At what biaxial strain in its plane would the minimum direct gap of GaTe (single layer) reach 1.35 eV, within 0.05 eV? Calculations with PBEsol in VASP were used to find out. Only a fixed set of settings was available for the simulations: 0, +1.5, +3 and +6 %.

A first calculation at +6 % yielded 0.92 eV. An extreme setting opened the search and produced a value below the target. The next step therefore went the only way left, to +3 %, where the result was 1.34 eV. That was close enough to 1.35 eV, and the search ended after two runs.